The goal is a Debye temperature of 374.6 K, within 10.0 K. We test 14 crystals that contain oxygen one by one, using PBEsol in VASP 6.6.1. Below, each candidate appears with its known mean atomic mass.

```json
[
  {"candidate": "SiSn2O4", "structure": "spinel", "mean atomic mass (u)": 47.1},
  {"candidate": "RuBiO3", "structure": "R3c", "mean atomic mass (u)": 71.6},
  {"candidate": "BaZrAl2O6", "structure": "P2_1/c", "mean atomic mass (u)": 37.9},
  {"candidate": "La2SnPbO6", "structure": "R-3", "mean atomic mass (u)": 70.0},
  {"candidate": "Mg3ZnSiGeO8", "structure": "P3m1", "mean atomic mass (u)": 26.2},
  {"candidate": "HfSnO4", "structure": "P-42_1m", "mean atomic mass (u)": 60.2},
  {"candidate": "Cu2SiO3", "structure": "Cmc2_1", "mean atomic mass (u)": 33.9},
  {"candidate": "Mg2SiGeO6", "structure": "R3", "mean atomic mass (u)": 24.5},
  {"candidate": "ScPb2SbO6", "structure": "P4/mmm", "mean atomic mass (u)": 67.7},
  {"candidate": "WMoO6", "structure": "Amm2", "mean atomic mass (u)": 47.0},
  {"candidate": "Sr2InSbO6", "structure": "P4/mmm", "mean atomic mass (u)": 50.8},
  {"candidate": "BaSbPO2", "structure": "P4/mmm", "mean atomic mass (u)": 64.4},
  {"candidate": "Na3InCo2O6", "structure": "C2/m", "mean atomic mass (u)": 33.1},
  {"candidate": "Ti2O3", "structure": "P-3m1", "mean atomic mass (u)": 28.7}
]
```

In earlier results for crystals that contain oxygen, a lower Debye temperature mostly comes with a higher mean atomic mass. Candidates are chosen with this in mind.

A first calculation, for Mg2SiGeO6, gives 793.8 K.

Since the value is too high, we try RuBiO3. Its mean atomic mass of 71.6 u is higher. The result is 366.4 K.

The result is close enough to 374.6 K, so this is the crystal looked for.